**Setting biaxial strain in its plane for a target effective hole mass in GeSe (single layer)**

This entry seeks the biaxial strain in its plane at which GeSe (single layer) has an effective hole mass of 0.287 mₑ. A deviation of 0.009 mₑ is accepted. The runs use PW91 in VASP. The permitted settings are 0, +0.75, +1.5 and +3 %. Runs at other settings are not possible.

At +0.75 % the result is 0.244 mₑ. The target is higher. With one run only, the way to go is unclear. The next run is at +3 %. It gives 0.395 mₑ. The last two runs define a straight line. It meets the target at about +1.39 %. At +1.5 %, the nearest setting, the value is 0.291 mₑ. This value counts as a match for the target of 0.287 mₑ. The search ends here.